Screening crystals of four elements for a given shear modulus

Among 14 crystals of four elements, one with a shear modulus of 31.8 GPa, within 6.0 GPa, is sought. Calculations use PET-MAD-S 1.6 in UPET, for one candidate at a time.

The table below gives the mean nearest-neighbour distance of every candidate. These values come from earlier calculations.

| candidate | mean nearest-neighbour distance (Å) |
|---|---|
| Hf2Ta2NbC5 (Imm2) | 2.243 |
| Rb2CdPbF6 (P4/mmm) | 2.425 |
| TiNb2CN2 (Imm2) | 2.160 |
| YSc2AlN4 (C2/m) | 2.186 |
| AlGaIn2Sb4 (I-42m) | 2.718 |
| AlInBiP (R3m) | 2.596 |
| In8SbAs6P (Cm) | 2.626 |
| AlInSbP (Pmm2) | 2.526 |
| Cd8Te3Se3S2 (Pm) | 2.645 |
| HfTiW2O8 (Pmmm) | 1.982 |
| Cs2Pd2PtS4 (Fmmm) | 2.651 |
| ZrHf2W3N6 (P3) | 2.095 |
| Li2AlGaTe4 (I-4) | 2.661 |
| ScAl2GaN4 (P4mm) | 2.001 |

For crystals of four elements, a larger mean nearest-neighbour distance mostly goes with a lower shear modulus. The search uses this trend to pick candidates.

The first candidate is Li2AlGaTe4. Its shear modulus comes out at 14.2 GPa.

The value falls short of the target. A smaller mean nearest-neighbour distance is called for. AlInBiP has 2.596 Å and gives 22.6 GPa.

The last two results define a straight line. It meets the target at a mean nearest-neighbour distance of about 2.525 Å. AlInSbP, at 2.526 Å, is nearest among those left. It yields 27.9 GPa.

This crystal meets the target of 31.8 GPa. No more candidates need testing.